**How to find the strain along [0001] under uniaxial stress that gives Ge3N4 (P6_3/m) a wanted band gap**

Using PBE in SIESTA, we calculate the band gap of Ge3N4 (P6_3/m) at several settings of the strain along [0001] under uniaxial stress, looking for the one that gives 1.312 eV within 0.010 eV. Runs are available at -1.5, 0, +1.5 and +3 % and at no other settings.

Starting at 0 %, the calculation returns 1.579 eV. That is too high. With one run we cannot yet tell which way to go, so we try -1.5 % next and get 1.613 eV. The last step went the wrong way, so we go to the other side, to +3 %. This gives 1.317 eV. This result is close enough to the target, so the search stops after three runs.